# Which biaxial strain in the (111) plane gives NbRh3 (Cu3Au type) the desired density

For NbRh3 (Cu3Au type), we search for the biaxial strain in the (111) plane that gives a density of 12.19 g/cm³ within 0.03 g/cm³. The runs use MS0 in VASP 6.6.1. Calculations are available only at -3, -2, -1 and 0 %.

The search begins at 0 %, with a result of 11.65 g/cm³.

So far the value is too low. The next setting is -1 %, chosen because stretching a crystal usually lowers its density. It gives 11.82 g/cm³.

The last two runs suggest, by a straight line, about -3.2 %. The closest setting we can use is -3 %. It yields 12.19 g/cm³.

This meets the target of 12.19 g/cm³: at -3 %, the value is 12.19 g/cm³. The search took three runs.